Target: minimum direct gap of 3.35 eV (tolerance 0.10 eV). Candidates: 8 films that contain magnesium. Method: r2SCAN, VASP, one candidate per run. For each candidate, the mean nearest-neighbour distance from earlier calculations is listed below.

| candidate | crystal structure | film | mean nearest-neighbour distance (Å) |
|---|---|---|---|
| MgHg2S3(11-20) | P3m1 | 8.2 Å | 2.445 |
| MgZn2CdS4(010) | Cm | 7.8 Å | 2.325 |
| MgF2(001) | rutile | 7.5 Å | 1.909 |
| MgSiO3(0001) | R-3 | 13.7 Å | 1.806 |
| MgZnO2(001) | I4_1/amd | 6.4 Å | 2.098 |
| MgSe(001) | rock salt | 16.3 Å | 2.689 |
| Mg2C(110) | antifluorite | 11.5 Å | 2.286 |
| Sr2MgWO6(100) | I4/m | 5.5 Å | 1.953 |

Among films that contain magnesium, a larger mean nearest-neighbour distance has mostly gone with a smaller minimum direct gap in earlier results, and the search uses this.

First calculated: MgHg2S3(11-20), with a minimum direct gap of 1.68 eV.

Since the value is below the target, MgZnO2(001) is chosen for its smaller mean nearest-neighbour distance (2.098 Å). Result: 3.38 eV.

This crystal fits the search, which ends after two runs.